I had 13 point defects in crystals that contain magnesium and wanted one with a substitution energy of -2.065 eV, give or take 0.200 eV. Using MACE-MPA-0 in MACE 0.3.16, I calculated the substitution energy for one candidate after another.

Earlier calculations already give the change in volume per atom of each candidate, and I have collected them in the table below.

```json
[
  {"candidate": "MgScGaO4", "crystal structure": "R3m", "defect": "Al-doped, cell of 28 atoms", "change in volume (%)": -0.051},
  {"candidate": "MgPb2Te2Se", "crystal structure": "P3m1", "defect": "In-doped, cell of 24 atoms", "change in volume (%)": -0.847},
  {"candidate": "Mg3Zn2CdO6", "crystal structure": "P3m1", "defect": "Ag-doped, cell of 36 atoms", "change in volume (%)": 1.591},
  {"candidate": "MgGa2O4", "crystal structure": "Imma", "defect": "In-doped, cell of 56 atoms", "change in volume (%)": 1.490},
  {"candidate": "Mg2PtSi", "crystal structure": "P6_3/mmc", "defect": "Fe-doped, cell of 32 atoms", "change in volume (%)": -1.157},
  {"candidate": "MgGeAs2", "crystal structure": "I-42d", "defect": "P-doped, cell of 32 atoms", "change in volume (%)": -0.601},
  {"candidate": "Li4Mg3Cd", "crystal structure": "R-3m", "defect": "In-doped, cell of 32 atoms", "change in volume (%)": -1.063},
  {"candidate": "Mg2Si", "crystal structure": "antifluorite", "defect": "Cu-doped, cell of 48 atoms", "change in volume (%)": -1.078},
  {"candidate": "MgZnSn2O6", "crystal structure": "R3", "defect": "Al-doped, cell of 40 atoms", "change in volume (%)": -1.558},
  {"candidate": "MgAl2O4", "crystal structure": "Cmcm", "defect": "P-doped, cell of 70 atoms", "change in volume (%)": 3.026},
  {"candidate": "Mg2InPN4", "crystal structure": "Pmn2_1", "defect": "Ge-doped, cell of 64 atoms", "change in volume (%)": -1.089},
  {"candidate": "Mg4ZrN4", "crystal structure": "P-43m", "defect": "Na-doped, cell of 36 atoms", "change in volume (%)": 1.338},
  {"candidate": "MgGeP2", "crystal structure": "I-42d", "defect": "Ag-doped, cell of 40 atoms", "change in volume (%)": -0.262}
]
```

Earlier results for point defects in crystals that contain magnesium show that those with a larger change in volume per atom mostly have a higher substitution energy, and I used this to guide my choice.

The first candidate is Fe-doped Mg2PtSi, and its substitution energy comes out as 1.775 eV.

Since the value is too high, I chose Al-doped MgZnSn2O6, with a change in volume per atom of -1.558 %, which is smaller. The result is -2.183 eV.

That meets the target of -2.065 eV, so this crystal is the one.